**Target density within crystals that contain chromium**

Sought among 11 crystals that contain chromium: a density of 5.553 g/cm³, within 0.100 g/cm³. Candidates are calculated one at a time with PBE in CP2K 2026.2. Already known mean atomic mass per candidate:

| candidate | structure | mean atomic mass (u) |
|---|---|---|
| Ta2CrSi6 | C222 | 64.71 |
| Cr3CuN | Pm-3m | 46.71 |
| CrTe | rock salt | 89.80 |
| LaCrGe3 | P6_3/mmc | 81.76 |
| Cr2WB3 | Cmcm | 53.38 |
| CrMoC2S2 | P2/m | 39.35 |
| NaCrO2 | R-3m | 26.75 |
| Cr2GaC | P6_3/mmc | 46.43 |
| KCrAs2O7 | C2 | 32.08 |
| CrOsW2O12 | Imm2 | 50.12 |
| ZnCr4SiC2 | P-6m2 | 40.68 |

Previous results for crystals that contain chromium mostly pair a higher mean atomic mass with a higher density, and candidates are chosen accordingly.

First candidate: CrMoC2S2, 4.836 g/cm³. Since the target is undershot, the next candidate is Cr3CuN, whose mean atomic mass is higher at 46.71 u, and it returns 7.122 g/cm³. Linear estimate: mean atomic mass of about 41.66 u. Closest remaining candidate ZnCr4SiC2 (40.68 u) gives 6.231 g/cm³. After three runs, the search stops without a result. Its rule and the values found so far call for a mean atomic mass between 39.35 u and 40.68 u, and no candidate left to try lies in that range. The closest value, 6.231 g/cm³, belongs to ZnCr4SiC2.